Goal: find the biaxial strain in the (0001) plane at which the volume per atom of ZnHgSeS (R3m) reaches 24.311 Å³, within 0.030 Å³. Calculations with Stillinger-Weber in LAMMPS answer this. Runs are possible only at -1, -0.5, 0, +0.5 and +1 %.

The first run, at 0 %, gives 24.011 Å³. Current result too low, and stretching a crystal usually gives it more volume, so the search moves to +0.5 %. Result: 24.152 Å³. The last two runs give a linear estimate of about +1.06 %. Nearest available: +1 %, with 24.292 Å³. Close enough to 24.311 Å³, and the search stops here.